**Searching crystals that contain germanium for a wanted mean nearest-neighbour distance**

We have 9 crystals that contain germanium to choose from. We want one with a mean nearest-neighbour distance of 2.482 Å, give or take 0.030 Å. Each candidate is calculated in turn with vdW-DF-C09 in SIESTA.

Here is the mean atomic mass of each candidate. These values are already known.

| candidate | structure | mean atomic mass (u) |
|---|---|---|
| Sr4Ca4Ge3Sn | Pm | 70.6 |
| SiGePb2O8 | C2/m | 53.6 |
| LaNi2Ge2 | I4/mmm | 80.3 |
| ZnAg2GeTe2Se2 | P1 | 95.9 |
| GeSnO2 | I4mm | 55.8 |
| MgGeN2 | R-3m | 31.2 |
| Si4Ge4Sn3Pb | P1 | 80.5 |
| Si3GeC2 | Imm2 | 30.2 |
| ScGeSbSe4 | R3m | 79.3 |

Earlier results for crystals that contain germanium link the two properties: a higher mean atomic mass mostly comes with a larger mean nearest-neighbour distance. This holds for crystals that contain germanium, and we use it to guide the choice. We begin with MgGeN2 and get 2.103 Å. That is too low. So next we pick a crystal with a higher mean atomic mass: SiGePb2O8, at 53.6 u. It gives 1.900 Å. The rule of thumb fails for SiGePb2O8. Its result is further from the target. Other things matter besides the mean atomic mass. We go on. We are below the target. So we look for a higher mean atomic mass. Si4Ge4Sn3Pb, at 80.5 u, gives 2.501 Å. That is close enough to 2.482 Å. This crystal is the one we wanted.